# Reaching a target volume per atom in Al2GaBN4 (P-6m2) by varying the pressure

The question: at which pressure does the volume per atom of Al2GaBN4 (P-6m2) reach 11.64 Å³, within 0.05 Å³? Calculations with PBE+D3(BJ) in the unnamed plane-wave code answer it. Runs are available only at 0, 1, 2, 3 and 4 GPa.

The search starts at 0 GPa, which gives 12.02 Å³. At this point the value is too high. A known fact helps here: pressure lowers the volume per atom. It points the search toward 2 GPa. The value for 2 GPa is 11.38 Å³. Fitting a straight line to the last two runs gives about 1.2 GPa. So the next run is at 1 GPa. It gives 11.66 Å³. This falls within the tolerance. No further runs are needed.

Here is the full list of runs, in the order in which they were made.

| pressure (GPa) | volume per atom (Å³) |
|---|---|
| 0 | 12.02 |
| 2 | 11.38 |
| 1 | 11.66 |